We want to find the pressure at which TiH2 (fluorite) has a volume per atom of 6.666 Å³, within 0.020 Å³. To find it, we use calculations with LDA, carried out in Quantum ESPRESSO 7.5. Calculations are available only at the following settings: 0, 3, 6 and 9 GPa.

We start at 6 GPa and obtain 6.594 Å³.

The value so far is too low. Since pressure lowers the volume per atom, the next setting should lie on the side this indicates, so we try 3 GPa. It gives 6.706 Å³.

Since 3 GPa and 6 GPa are adjacent settings and their results bracket 6.666 Å³ without either being close enough, no setting satisfies the target. The best we can do is 3 GPa, which gives 6.706 Å³. A straight line through the two results crosses the target near 4.1 GPa.